Search over pressure for a chosen volume per atom in Sc3InB (Pm-3m)

At which pressure does the volume per atom of Sc3InB (Pm-3m) come to 18.701 Å³, within 0.100 Å³? Calculations with PBEsol in ABINIT 10.8.3 are used to answer this. Calculations are available only at the following settings: 0, 3, 6 and 12 GPa.

The search begins at 0 GPa, which gives 19.943 Å³. Because pressure lowers the volume per atom, a value that is too high points the search towards 3 GPa, where the result is 19.279 Å³.

Drawing a straight line through the last two results gives about 5.6 GPa for the target. The run is made at 6 GPa, the nearest available setting, and yields 18.699 Å³. That is close enough to 18.701 Å³, and no further runs are made. In total three runs were needed.